The task: find the biaxial strain in the (0001) plane at which Zn2TeSe (R3m) has a volume per atom of 24.496 Å³, to within 0.050 Å³. We compute with PET-MAD-S 1.6 in UPET 0.3.1. The set of possible settings consists of -3, -2, -1 and 0 % and nothing in between.

A first run at 0 % returns 25.584 Å³. The current result is too high. We use the fact that stretching a crystal usually gives it more volume and choose -1 % as the next setting. This run gives 25.227 Å³. Through the last two results, a straight line hits the target near -3.0 %. At -3 %, the nearest setting we can use, we get 24.521 Å³. That is close enough to the target 24.496 Å³, and the search ends. It takes three runs in total.